## Tuning the mean nearest-neighbour distance of Sc3GaO6 (R3) by biaxial strain in the (0001) plane

This brief looks for the biaxial strain in the (0001) plane at which Sc3GaO6 (R3) has a mean nearest-neighbour distance of 2.0066 Å, to within 0.0008 Å. The calculations use PBEsol and are run with Quantum ESPRESSO. For reference, the available settings are -0.5, 0, +0.5 and +1 %, and no others.

A first run is made at +0.5 %. The result is 2.0117 Å. So far the result is too high, and stretching a crystal usually moves its atoms apart. The search therefore continues with -0.5 %, and the value becomes 2.0013 Å. A linear estimate based on the two most recent runs points to about +0.01 %. Running at the nearest setting, 0 %, gives 2.0064 Å. The value is now close enough to 2.0066 Å, and the search ends after three runs.